There are 13 crystals that contain aluminium to choose from. We want one with a transverse speed of sound of 5.44 km/s, give or take 0.10 km/s. Each candidate is calculated in turn with r2SCAN in VASP. The mean nearest-neighbour distance of every candidate is already known from earlier calculations. Here they are.

```json
[
  {"candidate": "AlGaO3", "structure": "cubic perovskite", "mean nearest-neighbour distance (Å)": 1.96},
  {"candidate": "Al2O3", "structure": "R-3c", "mean nearest-neighbour distance (Å)": 1.86},
  {"candidate": "Mg2AlCuTe4", "structure": "I-42m", "mean nearest-neighbour distance (Å)": 2.67},
  {"candidate": "Al4RhRu3", "structure": "Im-3m", "mean nearest-neighbour distance (Å)": 2.58},
  {"candidate": "Al2Ru", "structure": "Cmcm", "mean nearest-neighbour distance (Å)": 2.57},
  {"candidate": "Al4SbAs2P", "structure": "P3m1", "mean nearest-neighbour distance (Å)": 2.46},
  {"candidate": "InAlSb2", "structure": "P-4m2", "mean nearest-neighbour distance (Å)": 2.73},
  {"candidate": "Sc2Al4FeGe2", "structure": "I4/mmm", "mean nearest-neighbour distance (Å)": 2.56},
  {"candidate": "AlIn2AsP2", "structure": "Cm", "mean nearest-neighbour distance (Å)": 2.45},
  {"candidate": "Mg2AlGa3O8", "structure": "R-3m", "mean nearest-neighbour distance (Å)": 1.95},
  {"candidate": "GaAlAs2", "structure": "Pmn2_1", "mean nearest-neighbour distance (Å)": 2.45},
  {"candidate": "AlB3Sb4", "structure": "Amm2", "mean nearest-neighbour distance (Å)": 2.34},
  {"candidate": "Al2Cu", "structure": "antifluorite", "mean nearest-neighbour distance (Å)": 2.48}
]
```

A rule of thumb guides the next pick. In earlier results for crystals that contain aluminium, those with a larger mean nearest-neighbour distance mostly have a lower transverse speed of sound.

The search begins with InAlSb2. The calculation gives 2.34 km/s. That falls short. Next is AlGaO3, whose mean nearest-neighbour distance is smaller at 1.96 Å. The calculation yields 3.85 km/s. That is too low. So the next crystal should have a smaller mean nearest-neighbour distance. We pick Al2O3, with 1.86 Å. It gives 6.49 km/s. A linear estimate puts the ideal mean nearest-neighbour distance at about 1.90 Å. Among those left, Mg2AlGa3O8 is nearest with 1.95 Å. It gives 4.34 km/s. The search ends here without a match. Going by the results so far and the rule behind the search, the wanted crystal should have a mean nearest-neighbour distance between 1.86 Å and 1.95 Å. None of the untried candidates falls in that range. The closest result came from Al2O3, at 6.49 km/s.